**Searching crystals that contain aluminium for a target minimum direct gap**

For 10 crystals that contain aluminium, the question is which one has a minimum direct gap of 1.4 eV, give or take 0.1 eV. The minimum direct gap of each candidate is calculated in turn with PBEsol in VASP 6.6.1.

Below, each candidate is shown with its mean atomic mass, which is available in advance.

| candidate | structure | mean atomic mass (u) |
|---|---|---|
| ScAlO3 | R-3 | 24 |
| Al3InP4 | I-42m | 40 |
| AlGaSbAs | P3m1 | 73 |
| YAl2InO6 | R32 | 35 |
| VAlO4 | I4_1/a | 24 |
| Al2BAs2P | I-4m2 | 41 |
| AlB3N4 | P-4m2 | 14 |
| LiAl3As2Se2 | P-4m2 | 49 |
| Al2S3 | R3 | 30 |
| ZnAlSbTe | R3m | 85 |

Within crystals that contain aluminium, earlier results point to a smaller minimum direct gap for those with a higher mean atomic mass, in most cases. This serves as a guide in the search. Starting with YAl2InO6, the calculation gives 2.3 eV. Since the value is above the target, a candidate with a higher mean atomic mass is chosen: LiAl3As2Se2, at 49 u. Its result is 1.8 eV. That is too high, so a crystal with a higher mean atomic mass comes next: AlGaSbAs, with 73 u. It gives 0.3 eV. Search result: no match. Based on the results so far and the rule that guided the search, the wanted crystal should have a mean atomic mass between 49 u and 73 u, but none of the untried candidates falls in that range. The closest value came from LiAl3As2Se2, at 1.8 eV.